Tuning the density of CaTi2PbO6 (P4/mmm) through the pressure

Here is our question. At which pressure does the density of CaTi2PbO6 (P4/mmm) reach 6.008 g/cm³, within 0.008 g/cm³? We answer it with PET-OMat-S calculations in UPET 0.3.1. Keep in mind that only a few settings are available. They are 0, 1.5, 3 and 4.5 GPa.

The first run is at 4.5 GPa. It gives 6.159 g/cm³. The current value is too high. Here the physics helps, since pressure raises the density. The next setting is therefore 1.5 GPa. It gives 6.060 g/cm³.

Let us use a straight line through the last two results. It suggests about -0.1 GPa. The closest setting we can run is 0 GPa. The result there is 6.008 g/cm³. With 6.008 g/cm³ at 0 GPa, we are within the tolerance. So 0 GPa is our result. The search needed three runs.